The question for ZrHfMoN3 (P3m1) is which biaxial strain in the (0001) plane puts its in-plane stress at 10.6 GPa, allowing 1.0 GPa either way. We find out with MACE-MPA-0 calculations in MACE 0.3.16. Only the settings -2.4, -1.2, +1.2 and +2.4 % were available for the calculations.

We start at +1.2 %, which gives 5.4 GPa.

The value so far is too low. Since more stretching needs more tensile stress, the next setting should lie on the side that corrects this, so we try +2.4 %, which gives 10.8 GPa. The result is within the tolerance, so the search is complete after two runs in total.